Which biaxial strain in the (100) plane gives FeAsS (P2_1/c) the minimum direct gap I want

At which biaxial strain in the (100) plane does the minimum direct gap of FeAsS (P2_1/c) reach 0.948 eV, within 0.002 eV? I answered this with PBEsol calculations in GPAW. I have -2, -1, 0, +1 and +2 % to choose from when setting up runs, and nothing in between.

First run: 0 %, result 0.919 eV. Since the result is too low and I could not yet tell which way to move, I tried -1 %: 0.942 eV.

Still short of the target in the same direction. At -2 % the result is 0.948 eV. The target of 0.948 eV is met within the tolerance, and the search stops.

All runs mentioned so far, in the order I made them:

```
strain (%)	minimum direct gap (eV)
0	0.919
-1	0.942
-2	0.948
```